Searching crystals of four elements for a target band gap

We searched 13 crystals of four elements for one with a band gap of 3.61 eV, within 0.10 eV. Each candidate was calculated in turn with PBEsol in GPAW.

The candidates and their formation energy, taken from earlier calculations, are given below.

| candidate | formation energy (eV/atom) |
|---|---|
| ZrHfSi2O8 (C222) | −2.939 |
| MgZnGe2O4 (Pm) | −1.465 |
| NaSn2AsBr2 (P-6m2) | −0.735 |
| InCuB2C2 (P-3m1) | 0.317 |
| NiPt2IrSi4 (Pm) | −0.707 |
| LiTa2AgTe6 (C2/m) | −0.366 |
| BaCaZr2O6 (Cmmm) | −3.314 |
| RbKAl2F8 (Cmmm) | −3.335 |
| AlGaBAs3 (P3m1) | −0.056 |
| Al2FeBiO6 (R3) | −2.049 |
| GeSn2Te2Se (P3m1) | −0.260 |
| TaRuWMo (F-43m) | −0.085 |
| Mn3ZnAl5Cu3 (P4mm) | −0.201 |

Among crystals of four elements, a higher formation energy mostly goes with a smaller band gap, according to earlier results. This trend guided the search. The first calculation, for GeSn2Te2Se, gives 0.17 eV. To raise the result, we chose ZrHfSi2O8, whose formation energy is lower (−2.939 eV/atom). This gives 3.65 eV. It is therefore the crystal we were looking for. The search took two runs.